Pressure needed for a given density in SnPbO3 (cubic perovskite)

Question: at which pressure does the density of SnPbO3 (cubic perovskite) reach 9.17 g/cm³, within 0.02 g/cm³? Calculations with PBE in VASP answer it. Only the settings 0, 3, 6 and 9 GPa are available for runs.

The first run, at 9 GPa, gives 9.33 g/cm³.

The result so far is too high. As pressure raises the density, the search moves to 6 GPa, which yields 9.18 g/cm³. The target 9.17 g/cm³ is met within the tolerance, and the search ends.